## Search among films that contain aluminium by band gap

Sought is the one among 13 films that contain aluminium whose band gap equals 0.21 eV within 0.05 eV. Each candidate is calculated in turn with PBEsol using VASP. From earlier calculations, the mean nearest-neighbour distance of every candidate is already known, as listed below.

\begin{tabular}{lrrr}
\hline
candidate & crystal structure & film & mean nearest-neighbour distance (Å) \\
\hline
Al3Ir(010) & C2/m & 8.7 Å & 2.575 \\
Al2CuIr(110) & Cmme & 8.6 Å & 2.503 \\
Al5NiAg2(110) & Pmm2 & 9.3 Å & 2.571 \\
AlIn2N3(010) & Imm2 & 5.1 Å & 1.965 \\
Al3InBi3As(010) & Cm & 6.6 Å & 2.639 \\
YAlN2(11-20) & P3m1 & 3.5 Å & 1.890 \\
AlGaAsN(11-20) & R3m & 7.0 Å & 2.021 \\
Al2InP3(100) & Imm2 & 7.9 Å & 2.370 \\
Al4Ag(100) & C2/m & 12.3 Å & 2.812 \\
Al2GaIn3As3P3(010) & Cm & 12.3 Å & 2.417 \\
AlGa2In2P5(010) & Imm2 & 6.0 Å & 2.398 \\
AlGaAsP(010) & Pmc2\_1 & 6.8 Å & 2.373 \\
NbAl(010) & Cmmm & 19.3 Å & 2.769 \\
\hline
\end{tabular}

Guiding the choice is a trend seen in earlier results for films that contain aluminium: a larger mean nearest-neighbour distance mostly goes with a smaller band gap.

The first candidate is NbAl(010), with a band gap of 0.00 eV. Too low. Moving to a smaller mean nearest-neighbour distance, the next choice is Al3InBi3As(010) (2.639 Å), which yields 0.00 eV. This is too low, so a crystal with a smaller mean nearest-neighbour distance comes next: Al5NiAg2(110), whose mean nearest-neighbour distance is 2.571 Å. It gives 0.00 eV. The next candidate, Al2CuIr(110), has a smaller mean nearest-neighbour distance (2.503 Å), as the last result was too low. It gives 0.00 eV. For AlGa2In2P5(010), chosen for its smaller mean nearest-neighbour distance of 2.398 Å after a result that was too low, the calculation gives 0.18 eV. Since the result falls within the tolerance of the target, this crystal is the answer and the search ends.